We search 10 crystals of space group I4/mmm for a Young's modulus of 176.81 GPa, within 20.00 GPa, and calculate the Young's modulus for one candidate at a time with MACE-MPA-0 in MACE.

From earlier calculations, I already know the volume per atom of every candidate:

```json
[
  {"candidate": "InNiSn", "volume per atom (Å³)": 20.14},
  {"candidate": "K5Sr2Sb3", "volume per atom (Å³)": 41.86},
  {"candidate": "Hf4TaC5", "volume per atom (Å³)": 12.23},
  {"candidate": "K5Sr2As3", "volume per atom (Å³)": 35.85},
  {"candidate": "MnNi4Cu3", "volume per atom (Å³)": 11.70},
  {"candidate": "K5Sr2Bi3", "volume per atom (Å³)": 44.77},
  {"candidate": "Ba4Zr2HfTiO12", "volume per atom (Å³)": 14.71},
  {"candidate": "Hf4VC5", "volume per atom (Å³)": 11.97},
  {"candidate": "Sc2Ga4FeGe2", "volume per atom (Å³)": 17.48},
  {"candidate": "NbAl5Pt2", "volume per atom (Å³)": 15.20}
]
```

For crystals of space group I4/mmm, earlier results link a larger volume per atom to a lower Young's modulus in most cases, and this guides the choice. The search opens with K5Sr2As3, which gives 26.59 GPa. To raise the result, we look for a crystal with a smaller volume per atom. InNiSn, at 20.14 Å³, gives 61.59 GPa. Since the last value is too low, the next candidate is Hf4VC5, with a smaller volume per atom of 11.97 Å³. We obtain 446.03 GPa. Drawing a straight line through the last two points, we find the target at a volume per atom of roughly 17.69 Å³. We choose Sc2Ga4FeGe2, whose volume per atom of 17.48 Å³ lies closest, and obtain 111.07 GPa. From a linear estimate based on the last two results, we expect the target near a volume per atom of 16.40 Å³. The nearest remaining candidate is NbAl5Pt2, at 15.20 Å³, which yields 173.22 GPa. This matches 176.81 GPa within the tolerance, so the search ends here after five runs.